A search over strain along [001] under uniaxial stress for a target density in Sc2GeTe2Se2 (Imm2)

Aim of this experiment: find the strain along [001] under uniaxial stress that brings the density of Sc2GeTe2Se2 (Imm2) to 5.15 g/cm³ (tolerance 0.01 g/cm³). Method: PBE, as implemented in VASP. No settings other than -3, -2, -1 and 0 % can be used for a run.

Run 1 is made at 0 %. Result: 5.11 g/cm³. Known from physics: stretching a crystal usually lowers its density. With the current value too low, the search moves to −2 % and obtains 5.19 g/cm³. A straight line through the two latest points gives about −1.0 %. We run the nearest available setting, −1 %, and get 5.15 g/cm³. The result is within the tolerance, which completes the search. In total we made three runs.

The table below lists every run described above, in the order in which it was made.

| strain (%) | density (g/cm³) |
|---|---|
| 0 | 5.11 |
| −2 | 5.19 |
| −1 | 5.15 |